The task is to find the strain along [1-100] under uniaxial stress at which SiGe3O8 (R-3) has a volume per atom of 8.47 Å³, within 0.01 Å³. The runs use PBEsol in GPAW 26.7.0. Only the following settings are available: -1.6, -0.8, 0, +0.8 and +1.6 %.

Starting at 0 %, the result is 8.40 Å³.

Next step: +1.6 %, chosen because the value is too low and stretching a crystal usually gives it more volume. This run gives 8.47 Å³. Here the result meets the target of 8.47 Å³ within the tolerance, and the search is finished.